The question is which of 10 crystals of space group Pmmm that contain platinum has a maximum zone-centre phonon frequency without LO shift of 253 cm⁻¹, within 3 cm⁻¹. To answer it, the maximum zone-centre phonon frequency without LO shift is calculated with EAM in LAMMPS, one candidate after the other.

For each candidate, the bulk modulus is already available from earlier calculations.

```
candidate   bulk modulus (GPa)
FeNiPdPt                 193.9
Fe11NiPt4                161.3
AlCoNiPt                 158.6
Pd5Pt                    212.6
Fe5Ni4Pt                 148.7
FeCoPdPt                 209.2
CoNiPdPt                 209.5
Co2Ni4PdPt               186.6
Fe2CoPt                  169.6
FePdPt2                  255.1
```

The choice here is guided by earlier results for crystals of space group Pmmm that contain platinum: a higher bulk modulus mostly comes with a lower maximum zone-centre phonon frequency without LO shift.

Calculating Fe5Ni4Pt first gives a maximum zone-centre phonon frequency without LO shift of 291 cm⁻¹. The result lies above the target. The next candidate therefore has a higher bulk modulus: Co2Ni4PdPt, at 186.6 GPa, which gives 282 cm⁻¹. Too high. A higher bulk modulus should help, so Pd5Pt (212.6 GPa) comes next and yields 212 cm⁻¹. A linear estimate from the last two results places the target near a bulk modulus of 197.4 GPa. The closest remaining candidate is FeNiPdPt (193.9 GPa), which yields 254 cm⁻¹. The result is close enough to 253 cm⁻¹, so this crystal is the one the search was looking for.